The question is which of 13 germanium-doped crystals has a substitution energy of 0.99 eV, within 0.10 eV. It is answered by calculating the substitution energy of the candidates one by one, with r2SCAN+SOC in the unnamed code. The table below gives the distance to the site's neighbours for each candidate, as obtained in earlier calculations.

| candidate | crystal structure | defect | mean distance to neighbours (Å) |
|---|---|---|---|
| Nb3Si | Pm-3n | Ge-doped, cell of 32 atoms | 2.880 |
| CuAg2PSe4 | I-4 | Ge-doped, cell of 40 atoms | 2.382 |
| BeAg2SiS4 | I-4 | Ge-doped, cell of 40 atoms | 2.229 |
| AlCo | CsCl type | Ge-doped, cell of 32 atoms | 2.425 |
| TiAlCu2 | Heusler | Ge-doped, cell of 32 atoms | 2.622 |
| In2Pt | antifluorite | Ge-doped, cell of 24 atoms | 2.647 |
| BaCu6As2 | P4/mmm | Ge-doped, cell of 36 atoms | 2.439 |
| YC2 | I4/mmm | Ge-doped, cell of 24 atoms | 1.805 |
| NbN | WC type | Ge-doped, cell of 36 atoms | 2.356 |
| CaLi2SiO4 | I-42m | Ge-doped, cell of 32 atoms | 1.753 |
| MoSi2 | I4/mmm | Ge-doped, cell of 27 atoms | 2.640 |
| Al4PN3 | P3m1 | Ge-doped, cell of 32 atoms | 2.364 |
| Cu2HgSiTe4 | I-42m | Ge-doped, cell of 40 atoms | 2.639 |

The choice of candidates can be guided by earlier results for germanium-doped crystals. In those, the substitution energy was mostly lower when the distance to the site's neighbours was larger. First, Ge-doped MoSi2 is calculated, and a value of 0.70 eV is found. The value is too low. The next candidate is therefore Ge-doped TiAlCu2, whose distance to the site's neighbours of 2.622 Å is smaller, and 0.92 eV is found for it. This crystal is therefore the one that was looked for, and the search is complete.